The task here is to find the biaxial strain in the (0001) plane that brings the density of TiMo3N4 (P-3m1) to 8.82 g/cm³, with a tolerance of 0.03 g/cm³. The answer comes from calculations with LDA using GPAW 26.7.0. Calculations are available only at the following settings: -2, -1, 0, +1 and +2 %.

At 0 %, the first calculation gives 8.57 g/cm³.
The value so far is too low. Since stretching a crystal usually lowers its density, the next setting should lie on the side this indicates, so we try -2 %. It gives 8.83 g/cm³.
The search therefore ends after two runs, since the result is within the tolerance.